Biaxial strain in the (0001) plane required for a given strain normal to the plane of InAg3 (P-3m1)

The aim is to find the biaxial strain in the (0001) plane at which the strain normal to the plane of InAg3 (P-3m1) reaches 2.094 %, within 0.200 %. This is determined by calculations with PBEsol in VASP. Of all conceivable settings, runs are possible only at -2.4, -1.2, +1.2 and +2.4 %.

The first run, at +2.4 %, gave -1.858 %. Because a crystal that is stretched in a plane usually gets thinner across it, a result that is too low indicates on which side the next setting lies. -1.2 % was therefore run, giving 0.976 %.

From a straight line through the last two points, the target is expected at approximately -2.6 %, so the nearest available setting, -2.4 %, was used next, giving 2.039 %. With this result inside the tolerance, the search was concluded after three runs.